## Target maximum atomic spin moment: a search over crystals that contain tin

Target: a maximum atomic spin moment of 4.1 μB, within 0.1 μB. Candidates: 9 crystals that contain tin. Each is calculated with PBE in VASP, one at a time.

The following table gives the mean nearest-neighbour distance of every candidate. The values come from earlier calculations.

```
candidate   structure  mean nearest-neighbour distance (Å)
Fe5SnB2        I4/mcm                                 2.12
MnCu2SnS4       I-42m                                 2.35
Mn6AlSn         P-6m2                                 2.53
MnRuSn4          I422                                 2.81
GdCo2GeSn        I4mm                                 2.52
Sr3Ru2SnO9     P4/mmm                                 2.16
Mn6GaSn         P-6m2                                 2.52
Sr2RuSnO6      P4/mcc                                 2.14
VSnO4          I4_1md                                 1.96
```

The choice is guided by earlier results for crystals that contain tin. In these, the maximum atomic spin moment is mostly larger where the mean nearest-neighbour distance is larger.

The search begins with VSnO4. The calculated maximum atomic spin moment is 1.0 μB.

The value is below the target, so we pick a larger mean nearest-neighbour distance. MnCu2SnS4 has 2.35 Å and gives 4.1 μB.

This is the crystal sought. The search ends after two runs.